**Tuning the density of CrMoB8 (C2/m) by strain along [010] under uniaxial stress**

Runs with PBEsol in GPAW 26.7.0 are used to find the strain along [010] under uniaxial stress at which CrMoB8 (C2/m) reaches a density of 5.014 g/cm³. A deviation of up to 0.006 g/cm³ is accepted. The runs are limited to -1.6, -0.8, 0, +0.8 and +1.6 %.

At +1.6 %, the first run yields 4.901 g/cm³. So far the result is too low. Since stretching a crystal usually lowers its density, the next run uses +0.8 %. The result is 4.928 g/cm³.

A straight line through the two latest points suggests -1.75 %. Running at -1.6 %, as close as the settings allow, gives 5.011 g/cm³. This is within the tolerance of the target, 5.014 g/cm³. The search ends here, after three runs.

The following table collects every run, in order of execution.

```
strain (%)  density (g/cm³)
1.6                   4.901
0.8                   4.928
-1.6                  5.011
```